For Fe2Ni5Pt (Pmmm), the biaxial strain in the (100) plane is varied until the density reaches 10.75 g/cm³, within 0.03 g/cm³. Each value comes from PET-OMat-S in UPET 0.3.1. The calculations can be run at -3.6, -2.4, -1.2 and 0 % and at no other settings.

At 0 %, the calculation gives 10.62 g/cm³. The current result is too low, and stretching a crystal usually lowers its density. The search therefore moves to -1.2 % and obtains 10.75 g/cm³. This meets the target of 10.75 g/cm³ within tolerance, and the search ends after two runs in total.